### AlNi (CsCl type): determination of the share of Al replaced by In required for a specified lattice parameter a

We require the share of Al replaced by In that brings the lattice parameter a of AlNi (CsCl type) to 4.2596 Å (tolerance 0.0200 Å). Runs were made with VASP at the PBEsol level. The settings that can be calculated are 0, 33.3, 66.7 and 100 %. Values in between cannot be run.

We began at 33.3 %, which gives 4.1297 Å. This is too low, and a single run does not show which way to go, so a second run was made at 0 %. It gives 4.0507 Å. Drawing a straight line through the two most recent results puts the target near 88 %. At 100 %, the closest available setting, the result is 4.3807 Å. On a linear estimate the target lies at roughly 63 %, so the next run was at 66.7 %. It gives 4.2641 Å. That is close enough to the target, and the search stops at this point.